SrO (rock salt): setting the volume per atom by means of the pressure

The question is at which pressure the volume per atom of SrO (rock salt) reaches 15.16 Å³, within 0.09 Å³. Calculations with rigid-ion Morse in LAMMPS 22 Jul 2025 provide the answer. Only the settings 0, 3, 6 and 12 GPa can be examined, as the runs are restricted to these values.

A first run at 0 GPa produces 17.03 Å³. Because pressure lowers the volume per atom, a result that is too high points to the side of the range where 3 GPa lies, and the run at that setting gave 16.42 Å³.

A linear estimate based on the two most recent runs places the target near 9.2 GPa, so the next calculation is made at 12 GPa, the closest available setting. It yields 15.15 Å³. That result falls within the tolerance, which brought the search to an end.